Which of 8 sheets that contain zinc reaches an ionisation energy of 6.0 eV, within 0.1 eV? Candidates are calculated one after another with PBE in CP2K.

The table lists the mean nearest-neighbour distance of every candidate, taken from earlier calculations.

```
candidate  mean nearest-neighbour distance (Å)
ZnAl2S4                                   2.27
ZnCl2                                     2.49
ZnAl2Se4                                  2.42
Sc2ZnSe4                                  2.56
ZnAl2O4                                   1.81
ZnGeI4                                    2.93
ZnO                                       2.02
ZnSnI4                                    2.96
```

Among sheets that contain zinc, a larger mean nearest-neighbour distance has mostly gone with a higher ionisation energy in earlier results. The search uses this to choose candidates.

Candidate one, ZnAl2O4, yields 4.8 eV.

ZnAl2S4 follows, chosen for its larger mean nearest-neighbour distance of 2.27 Å. Result: 5.0 eV.

The result is below target. Next is Sc2ZnSe4, with a larger mean nearest-neighbour distance of 2.56 Å, giving 5.5 eV.

The last two results, joined by a straight line, point to a mean nearest-neighbour distance of about 2.85 Å. Next is ZnGeI4 (2.93 Å): 6.0 eV.

This is close enough to 6.0 eV. The crystal sought has been found after four runs.